# A target Young's modulus among crystals of space group C2/m

Among 10 crystals of space group C2/m, the task is to find a crystal whose Young's modulus is 281.0 GPa to within 10.0 GPa. The Young's modulus is calculated with MACE-MPA-0, in MACE 0.3.16, candidate by candidate. The table sets out the volume per atom of every candidate, as known from earlier calculations.

| candidate | volume per atom (Å³) |
|---|---|
| Al4NiCu | 13.907 |
| NbCo4Mo | 12.760 |
| Li2ScBiS4 | 20.019 |
| Y2O3 | 14.124 |
| Co4Ni | 10.934 |
| Sr4RhSbO8 | 14.771 |
| NbW2Mo3 | 16.205 |
| Zr3Ti2N5 | 11.272 |
| YInCu2O4 | 15.187 |
| Ge3Sn2Te5 | 29.210 |

Among crystals of space group C2/m, a larger volume per atom has mostly gone with a lower Young's modulus in earlier results. The choice follows this. The search starts with Al4NiCu, which gives 85.5 GPa. As the value is below the target, Co4Ni is chosen next for its smaller volume per atom of 10.934 Å³. It yields 283.8 GPa. The result is close enough to the target, and the search among crystals stops here.